**Finding a target volume per atom for Fe2NiPt (Cmmm) by varying the strain along [001] under uniaxial stress**

Using PET-OMat-S in UPET 0.3.1, we calculate the volume per atom of Fe2NiPt (Cmmm) at several settings of the strain along [001] under uniaxial stress, looking for the one that gives 12.558 Å³ within 0.010 Å³. Runs are available at -3, -2, -1 and 0 % and at no other settings.

We start at 0 % and get 12.717 Å³. Our current value is too high. Because stretching a crystal usually gives it more volume, the next run uses -1 %, and the result is 12.643 Å³. The straight line through our last two points crosses the target near -2.1 %. Running at -2 %, the closest setting, gives 12.562 Å³. This lies within the tolerance, so we are done.